## Screening crystals of space group R3 for a target minimum optical phonon frequency

Using LAMMPS with rigid-ion Morse, we calculate the minimum optical phonon frequency of 11 crystals of space group R3, one at a time, until one reaches 157 cm⁻¹ within 2 cm⁻¹. The table below lists the mean nearest-neighbour distance for every candidate, taken from earlier calculations.

```json
[
  {"candidate": "LiAlSn2O6", "mean nearest-neighbour distance (Å)": 1.97},
  {"candidate": "ZrTiNi2O6", "mean nearest-neighbour distance (Å)": 1.98},
  {"candidate": "MgZnSiSnO6", "mean nearest-neighbour distance (Å)": 1.90},
  {"candidate": "Mg2TiSiO6", "mean nearest-neighbour distance (Å)": 1.85},
  {"candidate": "Mg2SiSnO6", "mean nearest-neighbour distance (Å)": 1.90},
  {"candidate": "ZrMn2SnO6", "mean nearest-neighbour distance (Å)": 2.07},
  {"candidate": "MgTi2NiO6", "mean nearest-neighbour distance (Å)": 1.93},
  {"candidate": "Mg2ZrSiO6", "mean nearest-neighbour distance (Å)": 1.91},
  {"candidate": "MgTi2CoO6", "mean nearest-neighbour distance (Å)": 1.93},
  {"candidate": "CrFe3O6", "mean nearest-neighbour distance (Å)": 1.92},
  {"candidate": "MgZnGe2O6", "mean nearest-neighbour distance (Å)": 1.88}
]
```

In earlier results for crystals of space group R3, candidates with a larger mean nearest-neighbour distance were mostly those with a lower minimum optical phonon frequency. This informs which one we try next.

The first result, for Mg2TiSiO6, is 201 cm⁻¹. To bring the value down, the search moves to a larger mean nearest-neighbour distance and takes LiAlSn2O6 (1.97 Å), which gives 164 cm⁻¹. Fitting a straight line to the last two results gives a mean nearest-neighbour distance near 1.99 Å. Running ZrTiNi2O6, at 1.98 Å, yields 158 cm⁻¹. The search ends here, since this crystal is the one that matches 157 cm⁻¹.